At what share of F replaced by Cl does LiF (rock salt) have a volume per atom of 10.69 Å³, within 0.40 Å³? Calculations with PBEsol in Quantum ESPRESSO 7.5 answer this. The data cover the settings 0, 25, 50, 75 and 100 % and no others.

The search begins at 0 %, with a result of 8.04 Å³. Too low a value at the very first setting, which lies at one end of the range, leaves settings on one side only. Of these, 50 % is tried next and gives 12.69 Å³. On a straight line through the previous two results the target falls at about 28 %. Running at 25 %, the nearest setting, gives 10.53 Å³. The search is complete after three runs, since the result lies within the tolerance.